For SrCaTiSnO6 (I-4), the biaxial strain in the (100) plane giving a minimum direct gap of 2.951 eV within 0.005 eV is sought through PBE calculations in VASP. Runs are available at -1.5, -1, -0.5 and 0 % and at no intermediate values.

At 0 %, the initial calculation yields 2.885 eV. An initial calculation at the limit of the range gave a value below the target. Only settings in one direction are therefore left, and -0.5 % follows with 2.919 eV. Following a straight line through the latest pair of runs points to roughly -0.97 %. The calculation at -1 % returns 2.953 eV. The result agrees with the target of 2.951 eV within the tolerance, and the search is complete.